Among 9 crystals that contain cobalt, we search for one whose mean nearest-neighbour distance equals 2.6659 Å to within 0.0300 Å. Each candidate is calculated in turn with PBE in VASP. Each candidate's mean atomic mass, known beforehand, appears in the table below.

<table>
<tr><th>candidate</th><th>structure</th><th>mean atomic mass (u)</th></tr>
<tr><td>CoO</td><td>P4_2/mmc</td><td>37</td></tr>
<tr><td>Ta2AlCo8Ir</td><td>Cm</td><td>88</td></tr>
<tr><td>NbCoMo2O10</td><td>P4mm</td><td>36</td></tr>
<tr><td>Co3Cu2</td><td>Immm</td><td>61</td></tr>
<tr><td>Mn4CoP</td><td>P4/mcc</td><td>52</td></tr>
<tr><td>FeCo3Ni3Ru</td><td>P-4m2</td><td>64</td></tr>
<tr><td>CoNiPt2</td><td>Pmmm</td><td>127</td></tr>
<tr><td>Fe4Co3Pt</td><td>P4/mmm</td><td>74</td></tr>
<tr><td>Nb2MnCoSb2</td><td>R3m</td><td>91</td></tr>
</table>

Earlier results for crystals that contain cobalt show that those with a higher mean atomic mass mostly have a larger mean nearest-neighbour distance. This trend guides the choice among the candidates. For Co3Cu2, the first candidate, the calculated mean nearest-neighbour distance is 2.4450 Å. This is too low, so a crystal with a higher mean atomic mass is chosen next: Ta2AlCo8Ir, with a mean atomic mass of 88 u. It gives 2.5316 Å. Since the value is too low, we move to a crystal with a higher mean atomic mass, namely Nb2MnCoSb2 at 91 u. Its result is 2.5541 Å. Being below the target, this result leads us to CoNiPt2, which has a higher mean atomic mass of 127 u. The calculation returns 2.6518 Å. The search thus ends with this crystal, which matches the target of 2.6659 Å within the tolerance. In total it took four runs.